## Searching crystals that contain arsenic for a target band gap

This section looks for a crystal among 10 crystals that contain arsenic whose band gap is 0.461 eV, within 0.070 eV. Candidates are calculated one after another with r2SCAN+D3(BJ) in VASP 6.6.1. The geometries come from an earlier relaxation with PBEsol.

The following table lists the known mean atomic mass of each candidate.

| candidate | structure | mean atomic mass (u) |
|---|---|---|
| Ga2BiAs | R3m | 105.8 |
| Ga2In3As2P3 | Imm2 | 72.7 |
| In5SbAs4 | I-4m2 | 99.6 |
| Al2InSbAs2 | Imm2 | 73.4 |
| Al3As2P | P3m1 | 43.6 |
| Mg5ZnBiAsP2 | Amm2 | 53.3 |
| GaInAsP | I2_12_12_1 | 72.6 |
| AlInSbAs | P3m1 | 84.6 |
| Ga5As4P | R3m | 67.9 |
| Al2GaAsP2 | Cm | 43.4 |

Guided by earlier results for crystals that contain arsenic, the search assumes that a higher mean atomic mass mostly means a smaller band gap.

For In5SbAs4, the first candidate, the result is 0.000 eV. Too low. The search turns to AlInSbAs, whose mean atomic mass of 84.6 u is lower, and finds 0.362 eV. A straight line through the last two results puts the target at a mean atomic mass of about 80.5 u. Of the remaining candidates, Al2InSbAs2 comes nearest (73.4 u), and it gives 0.970 eV. After three runs, the search ends without a match. Judging from the computed results and the search rule, the mean atomic mass of the wanted crystal is expected to lie between 73.4 u and 84.6 u. No remaining candidate has a mean atomic mass in that interval. The closest result was that of AlInSbAs, with 0.362 eV.